## Choice of biaxial strain in the (001) plane for a target volume per atom of Mo (bcc)

We search for the biaxial strain in the (001) plane that brings the volume per atom of Mo (bcc) to 15.73 Å³, within 0.03 Å³, using PET-OMat-S calculations in UPET. Results can be obtained for -1.6, -0.8, 0, +0.8 and +1.6 %, but not for intermediate or other settings.

Starting at 0 %, the result is 15.79 Å³.
The value so far is too high. Since stretching a crystal usually gives it more volume, the next setting is -1.6 %, which gives 15.47 Å³.
The results at -1.6 % and 0 % bracket the target. A run at -0.8 %, between them, gives 15.63 Å³.
The target of 15.73 Å³ lies between the results for -0.8 % and 0 %, which are neighbouring settings, yet neither result is within tolerance. The search ends without a match. The nearest result, 15.79 Å³, comes from 0 %. Linear interpolation places the target at about -0.30 %.